Calculations at the PBE level in Quantum ESPRESSO are used here to find at which thickness of a film with (11-20) faces the mean nearest-neighbour distance of CuPt (WC type) equals 2.588 Å, within 0.002 Å. At present, the calculations can be carried out at 4.1, 5.5, 6.8 and 8.2 Å only.

The search begins at 6.8 Å, which gives 2.569 Å. As the value is below the target and the direction is not yet known, a run at 4.1 Å follows. The result is 2.544 Å.

Going the other way instead, the run at 8.2 Å gives 2.588 Å. Being within the tolerance, this result concludes the search.